We now ask at which biaxial strain in the (001) plane the density of MgZnAl4O8 (F-43m) reaches 4.098 g/cm³, to within 0.004 g/cm³, and we answer this with calculations using rigid-ion Morse in LAMMPS. We should keep in mind that runs are possible only at 0, +1.2, +2.4 and +3.6 %.

We begin at 0 %, where the calculation yields 4.128 g/cm³. We know that stretching a crystal usually lowers its density. With the current value too high, this points us toward +1.2 %, and the run there gives 4.097 g/cm³.

The run at +1.2 % gives 4.097 g/cm³, which meets the target, so we stop here after two runs. If we interpolate between the runs, the value of exactly 4.098 g/cm³ corresponds to about +1.16 %.